I looked for a shear modulus of 29.3 GPa, within 3.0 GPa, among 11 crystals of four elements. Each candidate was calculated in turn, using SevenNet-l3i5 in SevenNet.

Below is what earlier calculations give for the volume per atom of each candidate.

```
candidate,volume per atom (Å³)
ZnHgTeSe (P3m1),30.068
Y3Sc2AlN6 (P2/m),12.747
Co2NiMoSi8 (R3m),13.535
La2ZnSiO6 (P4/mmm),11.534
Zn2Ge2As3P (C2),22.735
TiMn2SnO6 (R3),11.892
Sc2SiSnO7 (Cm),13.312
AlGa2Sb2As (P3m1),27.838
Mg2SnPI3 (P4/mmm),29.859
ZrHf4CN4 (R3m),11.983
Al2PbB2O7 (R32),14.515
```

Earlier results help here. For crystals of four elements, those with a larger volume per atom mostly show a lower shear modulus. So the volume per atom guides the search.

I started with ZnHgTeSe, which gave 14.2 GPa. The value was too low, so the next candidate needed a smaller volume per atom. AlGa2Sb2As has 27.838 Å³. Its result was 20.1 GPa. A linear estimate from the last two results points to a volume per atom near 24.361 Å³. The closest remaining candidate is Zn2Ge2As3P (22.735 Å³). The result was 24.3 GPa. A straight line through the last two results puts the target at a volume per atom of about 16.660 Å³. Of those left, Al2PbB2O7 comes nearest, at 14.515 Å³. It gave 29.3 GPa. This one fits, so I stopped here.